Calculations with PBEsol in VASP were run to find the biaxial strain in the (001) plane that brings the volume per atom of BaSrTi2O6 (P4mm) to 12.15 Å³, within 0.01 Å³. Runs are restricted to -0.8, 0, +0.8 and +1.6 %, and no intermediate settings can be computed.

A first run at 0 % results in 12.23 Å³.

So far the value is too high. Since stretching a crystal usually gives it more volume, the next setting lies on the side that corrects this, and -0.8 % gives 12.15 Å³.

That is close enough to 12.15 Å³, so the search stops after two runs.